Search over shear strain between [1-100] and [11-20] for a wanted mean nearest-neighbour distance of InSe (P6_3/mmc)

At which shear strain between [1-100] and [11-20] does the mean nearest-neighbour distance of InSe (P6_3/mmc) come to 2.633 Å, within 0.001 Å? Calculations with HSE06+D3, run in VASP, are used to settle this. Runs are possible only at the following settings: 0, +1.2, +2.4 and +3.6 %.

The search begins at 0 %, where the calculation gives 2.640 Å.
With the starting setting at the edge of what is available and its result above the target, the search can only proceed in one direction. It moves to +2.4 %, where the calculation returns 2.634 Å.
The result is within the tolerance, so the workflow accepts it and stops the search.